This memo tracks a search on CuH (wurtzite). The biaxial strain in the (10-10) plane is varied until the volume per atom is 7.660 Å³ within 0.010 Å³. All runs use PBEsol in VASP. The calculations cover -2, -1, 0, +1 and +2 %. No other settings are available.

We begin at 0 % and get 7.720 Å³. The value so far is too high. Since stretching a crystal usually gives it more volume, the next setting is -2 %. It gives 7.604 Å³. A straight line through the last two runs reaches the target at about -1.0 %. The nearest available setting is -1 %. It gives 7.661 Å³. That meets the target of 7.660 Å³ within the tolerance. No further runs are needed.

Table of all runs, in the order performed:

```
strain (%)  volume per atom (Å³)
0                          7.720
-2                         7.604
-1                         7.661
```